The question is which biaxial strain in the (010) plane brings the mean nearest-neighbour distance of VCoO4 (Cmmm) to 1.868 Å, within 0.001 Å. Calculations with PBEsol in VASP answer it. The available settings are -1, -0.5, 0, +0.5 and +1 %. No others can be run.

Starting at 0 % yields 1.860 Å. The value so far is too low. It is known that stretching a crystal usually moves its atoms apart. This points to +0.5 %. The run there gave 1.864 Å.

A straight line through the last two runs reaches the target near +1.00 %. The nearest available setting is +1 %. It gives 1.868 Å. This meets the target of 1.868 Å within the tolerance. The search stops after three runs.